Find, among 8 crystals with the wurtzite structure, one with a lattice thermal conductivity at 300 K of 97.48 W/(m K) within 9.00 W/(m K). Each candidate is calculated in turn with r2SCAN in the unnamed plane-wave code.

From earlier calculations, the candidates have the following values of Debye temperature.

```
candidate  elastic Debye temperature (K)
GaAs                               347.8
ZnS                                360.5
CdS                                215.9
InN                                383.3
AlP                                559.5
AlN                                963.4
CdSe                               179.8
GaN                                636.1
```

For crystals with the wurtzite structure, earlier results show that those with a higher Debye temperature mostly have a higher lattice thermal conductivity at 300 K, so the choice follows Debye temperature.

First, GaAs. Its lattice thermal conductivity at 300 K comes out as 38.67 W/(m K). This is too low, so a crystal with a higher Debye temperature comes next: AlP, with a Debye temperature of 559.5 K. It gives 96.75 W/(m K). Its value matches 97.48 W/(m K) within the tolerance, so this is the crystal looked for.